## Worked exercise: screening crystals that contain carbon for a given elastic constant C13

We searched among 13 crystals that contain carbon for one with an elastic constant C13 of 92.4 GPa, within 8.0 GPa, calculating the elastic constant C13 of one candidate at a time with MACE-MPA-0 in MACE.

Each candidate's formation energy had been calculated earlier. The values were as follows.

```
candidate  structure  formation energy (eV/atom)
Nb2WCN2         P3m1                      -0.578
VMnC2          P-6m2                      -0.062
Ti7VC4           R3m                      -0.641
Ti4Al2CO       P-3m1                      -1.111
Ti3W3C2N4       P3m1                      -0.817
Ga2InC2       I4/mmm                       0.869
TaNb3CN3         R3m                      -0.870
Mn2FeC6N6      P-31m                       0.102
Nb4MoCN4        P3m1                      -0.744
Ta2NbC3        P-3m1                      -0.612
TiTa6SiC4      P-6m2                      -0.518
Si3GeC           R3m                       0.315
Ta4CN3         P-3m1                      -0.905
```

For crystals that contain carbon, earlier results indicated that a higher formation energy mostly went with a lower elastic constant C13. We used this to choose among the candidates.

We began with Ta4CN3 and obtained 288.5 GPa.

Being too high, the result led to the choice of Si3GeC, a crystal with a higher formation energy of 0.315 eV/atom, which yielded 64.5 GPa.

From the last two results, a linear estimate gave a formation energy of about 0.163 eV/atom. Of those not yet calculated, Mn2FeC6N6 was nearest at 0.102 eV/atom. It gave 70.2 GPa.

A straight line through the last two results put the target at a formation energy of about -0.728 eV/atom. Of the remaining candidates, Nb4MoCN4 came nearest, at -0.744 eV/atom, and gave 230.6 GPa.

Drawing a straight line through the last two results, we estimated that the target lay at a formation energy of about -0.015 eV/atom. The closest remaining candidate was VMnC2 (-0.062 eV/atom), which gave 202.6 GPa.

The search was closed after five runs. Based on what had been computed and on the rule that steered the choice of candidates, a formation energy between -0.062 eV/atom and 0.102 eV/atom was expected for the wanted crystal. No untried candidate fell between those bounds. The result nearest to the goal was 70.2 GPa, obtained for Mn2FeC6N6.